## Adjusting the pressure to reach a required volume per atom of ZnSnO2 (Pmm2)

The question is at which pressure the volume per atom of ZnSnO2 (Pmm2) reaches 16.3 Å³, within 0.1 Å³. This is answered by calculations with PET-MAD-S 1.6+D3(BJ) in UPET 0.3.1. Only a fixed set of settings can be used for the runs, namely 0, 2, 4 and 6 GPa.

Starting at 4 GPa, the result is 14.5 Å³. The value so far is too low. Since pressure lowers the volume per atom, the next run uses 2 GPa, which gives 15.1 Å³. Moving in the same direction, a run at 0 GPa was made, since the last step did not go far enough. It yields 16.3 Å³. The target of 16.3 Å³ is thus met within tolerance, and the search stops here.